Which of 10 crystals of space group P6_3mc has a minimum direct gap of 0.77 eV, within 0.10 eV? We calculate the minimum direct gap one candidate at a time with r2SCAN+D3(BJ) in GPAW. Before the calculations, the structures were relaxed with PBE+D3(BJ).

The mean atomic mass of each candidate is already known:

| candidate | mean atomic mass (u) |
|---|---|
| SnSe2 | 92.22 |
| ZnPbTe2 | 131.94 |
| GaS | 50.89 |
| SnS2 | 60.94 |
| GeC | 42.32 |
| BiTeCl | 124.01 |
| GaInTe2 | 109.94 |
| Zn2In2S5 | 57.86 |
| Ga2SeS | 62.62 |
| SiC | 20.05 |

In crystals of space group P6_3mc, a smaller minimum direct gap mostly goes with a higher mean atomic mass, according to earlier results. This guides the search.

The search begins with Ga2SeS. The result is 1.63 eV.

Since the result is too high, the next candidate has a higher mean atomic mass: SnSe2, at 92.22 u, giving 0.82 eV.

SnSe2 meets the target with 0.82 eV. The search took two runs.